The question was at which biaxial strain in its plane the minimum direct gap of GeS (single layer) reached 2.70 eV, within 0.01 eV. We answered it with HSE06@PBE calculations in GPAW. We did not relax the structures here. That had been done earlier with PBE. Runs were possible only at -0.75, 0, +0.75 and +1.5 %.

At 0 %, the first run gave 2.64 eV.

This was too low. With one run only, the direction was unknown. A run at +1.5 % gave 2.76 eV.

We drew a straight line through the last two results. It hit the target near +0.75 %. We ran the closest setting, +0.75 %, and got 2.70 eV.

This lay within the tolerance of the target, so we stopped.